# Finding a target linear thermal expansion coefficient at 300 K among crystals with the Heusler structure that contain nickel

This part of the data set asks which of 11 crystals with the Heusler structure that contain nickel has a linear thermal expansion coefficient at 300 K of 12.66 ×10⁻⁶/K, within 0.20 ×10⁻⁶/K. The linear thermal expansion coefficient at 300 K is calculated for one candidate at a time with PET-OMAD-S in UPET 0.3.1.

The following table collects the bulk modulus of the candidates, as found in earlier calculations.

| candidate | bulk modulus (GPa) |
|---|---|
| MgInNi2 | 114.4 |
| Al2NiRu | 183.4 |
| LuNi2Sn | 126.0 |
| Ni2AgSn | 150.7 |
| Al2NiCu | 140.3 |
| ZrInNi2 | 143.9 |
| BeAlNi2 | 168.4 |
| ScNi2Sn | 133.5 |
| ZrAlNi2 | 151.5 |
| ZrNi2Sn | 148.2 |
| Al2NiMo | 160.7 |

Within crystals with the Heusler structure that contain nickel, previous results show an opposite trend between the two properties: as the bulk modulus increases, the linear thermal expansion coefficient at 300 K mostly decreases. The next candidate is chosen with this in mind.

The first candidate is MgInNi2, and its linear thermal expansion coefficient at 300 K comes out as 15.79 ×10⁻⁶/K. To bring the result down, the search picks a crystal with a higher bulk modulus: ZrInNi2 (143.9 GPa). It gives 13.55 ×10⁻⁶/K. A linear estimate from the last two results places the target near a bulk modulus of 155.6 GPa. The closest remaining candidate is ZrAlNi2, at 151.5 GPa. It gives 13.46 ×10⁻⁶/K. Too high, so the next choice is Al2NiMo, whose bulk modulus is higher (160.7 GPa). The result is 11.57 ×10⁻⁶/K. The closest result in this search was 13.46 ×10⁻⁶/K, for ZrAlNi2. According to the results and the rule used to choose candidates, the wanted crystal would need a bulk modulus between 151.5 GPa and 160.7 GPa. Among the candidates not yet tried, none lies in that range, so the search closes without a match.